In this exercise we ask at which biaxial strain in the (0001) plane the band gap of Sb2TeSeS (R3m) reaches 0.36 eV, within 0.01 eV. We answer the question with PBE+D3(BJ) calculations in VASP. You are limited to the settings -0.75, 0, +0.75 and +1.5 %, and no runs can be made at values in between.

As a starting point we take +0.75 %, and the result is 0.43 eV. Because the result is too high and a single run says nothing about the direction, we add a run at −0.75 %. The result is 0.59 eV.

A straight line through the last two runs reaches the target at about +1.41 %. The nearest available setting is +1.5 %, and it gives 0.36 eV. That is close enough to the target of 0.36 eV, and the search stops after three runs.